## Candidates among crystals of space group P2_1/c for a wanted minimum direct gap

I looked for a minimum direct gap of 3.127 eV, within 0.300 eV, among 10 crystals of space group P2_1/c. Each candidate was calculated in turn, using GLLB-SC in GPAW. The structures were relaxed with PBEsol before these calculations.

The table lists the mean atomic mass of each candidate. These values were known beforehand.

| candidate | mean atomic mass (u) |
|---|---|
| TiO2 | 27 |
| CsGaSe3 | 88 |
| GeTe2O6 | 47 |
| RuAsS | 69 |
| Y2Si2O7 | 31 |
| Sn2P2O7 | 37 |
| ZrO2 | 41 |
| HfO2 | 70 |
| Sc2ZrPbO6 | 48 |
| LiBO2 | 12 |

The choice follows a trend seen for crystals of space group P2_1/c: where the mean atomic mass is higher, the minimum direct gap is mostly smaller.

HfO2 came first, with a result of 7.071 eV. The value was too high, so the next candidate needed a higher mean atomic mass. CsGaSe3 has 88 u. Its result was 3.226 eV. This one fits, so I stopped here.